**The volume per atom of CdSe (zinc blende) as a function of pressure**

At which pressure does the volume per atom of CdSe (zinc blende) reach 28.26 Å³, within 0.20 Å³? We answer this with PBEsol calculations in Quantum ESPRESSO. Only the settings 0, 2, 4, 6 and 8 GPa are available for runs.

The first run, at 6 GPa, gives 25.73 Å³. It is known that pressure lowers the volume per atom. The value so far is too low, so the next run uses 2 GPa, with a result of 27.27 Å³.

Fitting a straight line to the last two results puts the target near -0.6 GPa. The run at 0 GPa, the nearest setting, gives 28.22 Å³. This falls within the tolerance. The search is complete after three runs.